# Finding the biaxial strain in the (001) plane that gives MgZnO2 (P-4m2) a chosen strain normal to the plane

This part searches for a value of the biaxial strain in the (001) plane that brings the strain normal to the plane of MgZnO2 (P-4m2) to −1.5 %. Results within 0.3 % count as a match. The method is PBE+D4, and the program is CP2K. We were limited to runs at -2, -1, +1 and +2 %.

The first calculation is at −1 %. The result is 1.6 %. So far the result is too high. Since a crystal that is stretched in a plane usually gets thinner across it, the next setting should be +2 %. The run with +2 % gives −3.4 %. Following a straight line through the last two points, the target lies near +0.9 %. The next run is therefore at +1 %. It gives −1.7 %. This result is within the tolerance of the target. The search ends here.

The next table summarizes the runs. Each row is one run, in the order it was made.

```
strain (%)  normal strain (%)
−1                        1.6
2                        −3.4
1                        −1.7
```